### Setting the density of Sc2Al3B3N8 (Pm) by means of the pressure

Calculations with MACE at the MACE-MPA-0 level were used to find the pressure for which the density of Sc2Al3B3N8 (Pm) lies within 0.007 g/cm³ of 3.576 g/cm³. I could run the calculations only at the following settings: 0, 2, 4 and 8 GPa.

At 0 GPa, the first calculation yielded 3.428 g/cm³. It is known that pressure raises the density. Because the current value was too low, this pointed to 4 GPa as the next setting, and the run there gave 3.503 g/cm³. From a straight line through the previous two runs, I estimated about 7.9 GPa. The nearest setting available was 8 GPa, where the value came out as 3.575 g/cm³. Since this value lies within the tolerance, no further runs were needed, and the search took three runs in total.